Among 11 crystals of space group P6_3, we look for a band gap of 5.1 eV, within 0.2 eV, and run HSE06@PBE in GPAW 26.7.0 on one candidate at a time. The structures come from a prior relaxation with PBEsol.

The table lists the mean atomic mass of each candidate, which is already known.

\begin{tabular}{lr}
\hline
candidate & mean atomic mass (u) \\
\hline
KGaSiO4 & 29 \\
KAlSiO4 & 23 \\
RbNaBeF4 & 28 \\
KGaSnO4 & 42 \\
LuH3O3 & 32 \\
Sn3N4 & 59 \\
SnSiO4 & 35 \\
AgIO3 & 57 \\
CsNaBeF4 & 34 \\
LiIO3 & 36 \\
KGaGeO4 & 35 \\
\hline
\end{tabular}

Earlier work on crystals of space group P6_3 shows the band gap mostly falling as the mean atomic mass rises, so candidates with a higher mean atomic mass are expected to have a smaller band gap. The first candidate is LuH3O3, and its band gap comes out as 5.8 eV. Too high. The next candidate, LiIO3, has a higher mean atomic mass (36 u) and yields 4.6 eV. A linear estimate from the last two results suggests a mean atomic mass of about 34 u. Among those left, CsNaBeF4 is nearest, at 34 u. Its result is 8.5 eV. The result exceeds the target. We therefore pick SnSiO4, whose mean atomic mass is higher at 35 u, and obtain 4.9 eV. With this result the search finds its crystal and stops after four runs.